Using the unnamed code with r2SCAN, the workflow calculates the ionisation energy of 14 films that contain scandium one by one until it finds a value of 5.64 eV, within 0.10 eV. A prior relaxation with PBEsol provided the crystal structures on which these calculations are based.

The table below lists the band gap of each candidate, as known from earlier calculations.

\begin{tabular}{lrrr}
\hline
candidate & crystal structure & film & band gap (eV) \\
\hline
ScZn2Te3H(11-20) & P-6m2 & 9.7 Å & 0.74 \\
ScZnInO4(11-20) & R3m & 6.8 Å & 2.36 \\
Sc3InN4(11-20) & R-3m & 8.0 Å & 0.72 \\
ScZnAlO4(11-20) & R3m & 6.4 Å & 3.75 \\
Y2Sc2Si3(11-20) & P-6m2 & 4.7 Å & 0.17 \\
ScGaO3(11-20) & R3c & 7.7 Å & 3.46 \\
Sc2Si2O7(110) & C2/m & 15.2 Å & 4.67 \\
YScInN3(11-20) & P3m1 & 6.6 Å & 1.19 \\
ScNiSb(110) & half-Heusler & 19.2 Å & 0.19 \\
Sc2GaInN4(010) & P2\_1/m & 7.9 Å & 0.96 \\
ScInO3(11-20) & R3c & 5.4 Å & 2.66 \\
ScAl2InN4(11-20) & P3m1 & 8.3 Å & 1.77 \\
ScGe2SbTe5(010) & Cm & 11.9 Å & 0.90 \\
ScGa2InO6(100) & – & 13 Å, Sc at the surface & 3.06 \\
\hline
\end{tabular}

Since, among films that contain scandium, the ionisation energy has mostly been higher where the band gap is larger, the workflow takes this into account when choosing the next candidate. Beginning with ScZnAlO4(11-20), the workflow obtains an ionisation energy of 6.36 eV. With the last result too high, ScGa2InO6(100) is chosen next for its smaller band gap of 3.06 eV. Its calculation gives 6.73 eV. Against the rule of thumb, the result for ScGa2InO6(100) lies further from the target than before, so the band gap does not account for everything. The search proceeds. Since the result lies above the target, a crystal with a smaller band gap is taken next: ScAl2InN4(11-20), at 1.77 eV, which gives 4.91 eV. The linear estimate from the last two results is a band gap of about 2.29 eV. Among those left, ScZnInO4(11-20) lies closest (2.36 eV) and gives 5.67 eV. Since the result lies within the tolerance around the target of 5.64 eV, this crystal is the one sought, and the search is complete.